The biaxial strain in its plane at which NbSe2 (single layer) has a mean nearest-neighbour distance of 2.639 Å (tolerance 0.001 Å) is determined from a series of MACE-MPA-0 calculations with MACE. Calculations are available only at -1.5, -0.75, 0, +0.75 and +1.5 %.

Run 1: -1.5 %, result 2.615 Å. It is known that stretching a crystal usually moves its atoms apart. As the value so far is too low, the search continued with -0.75 %. The result was 2.621 Å. The straight line through the previous two results meets the target at roughly +1.50 %, so the next run is at +1.5 %, the closest setting available. It gives 2.639 Å. The deviation from the target 2.639 Å is within the tolerance, so the search stops here.